## Searching crystals of space group P2/m that contain nitrogen for a chosen band gap

This page tracks a search among 10 crystals of space group P2/m that contain nitrogen. The goal is a band gap of 1.04 eV, give or take 0.04 eV. Candidates are calculated one by one with PBE in CP2K. We did not relax the structures again here. They had already been relaxed with PBEsol. For all candidates, the mean atomic mass is known in advance:

| candidate | mean atomic mass (u) |
|---|---|
| Y6ScGaN8 | 48 |
| Y6ScInN8 | 50 |
| HfTiV2N4 | 48 |
| Zr7HfN8 | 58 |
| Li4YNbN4 | 27 |
| YAl5N6 | 26 |
| ZrTi2WN4 | 53 |
| Y6ScAlN8 | 45 |
| ZrTi2VN4 | 37 |
| ZrW2MoN4 | 76 |

Earlier results for crystals of space group P2/m that contain nitrogen show a trend. Those with a higher mean atomic mass mostly have a smaller band gap. We use this to guide the choice.

We start with Y6ScInN8. The result is 0.47 eV.

The value falls short. ZrTi2VN4 has a lower mean atomic mass, namely 37 u. We calculate it and get 0.00 eV.

With ZrTi2VN4, the value moved away from the target. This shows that the mean atomic mass is only a rough guide. Since the value is too low, we look for a lower mean atomic mass. YAl5N6 has 26 u. It gives 1.94 eV.

Drawing a straight line through the last two results gives a mean atomic mass of about 31 u. We pick Li4YNbN4, whose mean atomic mass of 27 u is closest. It gives 1.05 eV.

With 1.05 eV, Li4YNbN4 is close enough to 1.04 eV. We stop here after four runs.